## Search over pressure for the volume per atom of SrTiO3 (Amm2)

Goal: find the pressure at which the volume per atom of SrTiO3 (Amm2) reaches 11.550 Å³, within 0.020 Å³. Calculated with PBEsol in VASP. Settings are limited to 0, 1.5, 3, 4.5 and 6 GPa. Other values cannot be run.

Initial setting 0 GPa. Got 11.843 Å³.

1.5 GPa is next, because pressure lowers the volume per atom and the value so far is too high. It gives 11.736 Å³.

A line through the last two points hits the target near 4.1 GPa. Closest option is 4.5 GPa. Got 11.558 Å³.

Result at 4.5 GPa is 11.558 Å³. That meets 11.550 Å³. Stopping here.

Run list, oldest first:

<table>
<tr><th>pressure (GPa)</th><th>volume per atom (Å³)</th></tr>
<tr><td>0</td><td>11.843</td></tr>
<tr><td>1.5</td><td>11.736</td></tr>
<tr><td>4.5</td><td>11.558</td></tr>
</table>